### Search over biaxial strain in the (0001) plane for a target band gap of ZnSiO3 (R32)

For ZnSiO3 (R32), I searched for the biaxial strain in the (0001) plane that brings the band gap to 3.24 eV ± 0.01 eV. All runs used PBEsol in GPAW. I can only run calculations at the following settings: -1.5, -1, -0.5 and 0 %.

At 0 %, the first result was 3.18 eV.

I started at the end of the available range and got a value that was too low. That leaves only the settings on one side, and I continued with -0.5 %, which gave 3.24 eV. The result lies within the tolerance of the target, so no further runs are needed.